### Finding the biaxial strain in the (001) plane that gives TiO2 (I4_1/amd) the wanted minimum direct gap

The aim is to locate the biaxial strain in the (001) plane for which TiO2 (I4_1/amd) has a minimum direct gap of 2.289 eV, accurate to 0.008 eV, and SIESTA calculations at the PBE level serve this purpose. Because runs can be performed only at -1, 0, +1 and +2 %, the discussion that follows is confined to these settings.

At 0 %, the initial calculation yields 2.395 eV. The result exceeds the target, but one run alone does not reveal which way to move, so a further calculation at +1 % follows and gives 2.340 eV. Linear estimation from the two most recent results places the target near +1.9 %. The closest setting on offer is +2 %, where the result is 2.293 eV. The result is therefore close enough to the target, and the search concluded after three runs.

Taken together, these calculations are summarized below in the order in which they were made.

\begin{tabular}{lr}
\hline
strain (\%) & minimum direct gap (eV) \\
\hline
0 & 2.395 \\
1 & 2.340 \\
2 & 2.293 \\
\hline
\end{tabular}